The question is which biaxial strain in the (001) plane gives Ni4Si3Ge (P2_1) a mean nearest-neighbour distance of 2.2912 Å, with a tolerance of 0.0020 Å. Runs with CHGNet 0.3.0 in the chgnet package settle it. The setting must come from the list -4.5, -3, -1.5 and 0 %, as these are the only values at which a run is possible.

At 0 %, the starting point, the calculation yields 2.3055 Å. The value so far is too high. Since stretching a crystal usually moves its atoms apart, the next run moves to -3 %, which gives 2.2908 Å. Here the result reaches the target of 2.2912 Å within the tolerance, and the search ends. An interpolation between the runs puts the exact value of 2.2912 Å near -2.92 %.